### Selecting from crystals that contain lutetium by formation energy

Calculations with PBE in VASP are used to find which of 9 crystals that contain lutetium has a formation energy of −3.35 eV/atom to within 0.10 eV/atom, treating one candidate at a time.

Earlier calculations provide the volume per atom for every candidate. These values are given in the following table.

```
candidate	volume per atom (Å³)
LuNbN2F2 (P-4m2)	12.1
Lu3Ni6Si2 (Im-3m)	14.7
Lu8Ga3Co (P6_3mc)	23.4
LuIn4Co (P2/m)	22.8
Lu2Co3Si5 (C2/c)	14.4
LuFe4B (P6/mmm)	12.7
Lu12InNi6 (Im-3)	22.3
Lu2SiGeO7 (Cm)	13.2
Lu2ScAlO6 (R3)	11.8
```

For crystals that contain lutetium, the formation energy is mostly higher where the volume per atom is larger, according to earlier results. This relation informs the selection. The first candidate is Lu2SiGeO7, with a calculated formation energy of −2.97 eV/atom. This is above the target, so a crystal with a smaller volume per atom is taken next. The choice is Lu2ScAlO6, whose volume per atom is 11.8 Å³, and it gives −3.41 eV/atom. The crystal thus meets the target of −3.35 eV/atom, and the search concludes.